For KTaO3 (cubic perovskite) we are looking for the biaxial strain in the (001) plane that gives a band gap of 2.646 eV, with a tolerance of 0.004 eV. The calculations use SCAN in GPAW. The settings we can run are -3.6, -2.4, -1.2 and 0 %, and those are the only ones available to us.

We begin at 0 %, which gives 2.586 eV. Starting at the edge of the available settings gave a value below what we want. Nothing lies past that edge, so the search can only continue inward, with −2.4 %. That run gives 2.647 eV.

That falls within the tolerance, so we are done. If we interpolate between the runs, we would hit exactly 2.646 eV at about −2.36 %.